**Search for a target maximum zone-centre phonon frequency without LO shift among crystals of two elements**

The aim is to find, among 8 crystals of two elements, one with a maximum zone-centre phonon frequency without LO shift of 239.6 cm⁻¹ to within 30.0 cm⁻¹. Candidates are calculated one after another using PET-MAD-S 1.6 in UPET. Known from earlier calculations, the mean nearest-neighbour distance of the candidates is as follows.

| candidate | structure | mean nearest-neighbour distance (Å) |
|---|---|---|
| SiO2 | P3_121 | 1.61 |
| IrS2 | rutile | 2.32 |
| GaAs | zinc blende | 2.46 |
| SrS | rock salt | 3.02 |
| LiF | wurtzite | 1.86 |
| BP | wurtzite | 1.96 |
| ZnAu | CsCl type | 2.73 |
| InAg3 | Cu3Au type | 2.97 |

For crystals of two elements, earlier results indicate that the maximum zone-centre phonon frequency without LO shift is mostly lower where the mean nearest-neighbour distance is larger. This trend guides the choice.

The search starts with SrS, whose maximum zone-centre phonon frequency without LO shift is found to be 188.0 cm⁻¹. The value is below the target. Moving to a smaller mean nearest-neighbour distance, the search turns to InAg3 (2.97 Å), which gives 144.8 cm⁻¹. For InAg3, the result departs from the target instead of approaching it, so the mean nearest-neighbour distance alone does not decide the outcome. The search goes on. Since the result falls short of the target, the next candidate is ZnAu, with a smaller mean nearest-neighbour distance of 2.73 Å. Its result is 132.1 cm⁻¹. With ZnAu, the value moves away from the target despite the rule of thumb, so the mean nearest-neighbour distance cannot be all that counts. The search proceeds. Since the result falls short of the target, the next candidate is GaAs, with a smaller mean nearest-neighbour distance of 2.46 Å. Its result is 259.6 cm⁻¹. That crystal meets the target of 239.6 cm⁻¹, and the search stops here.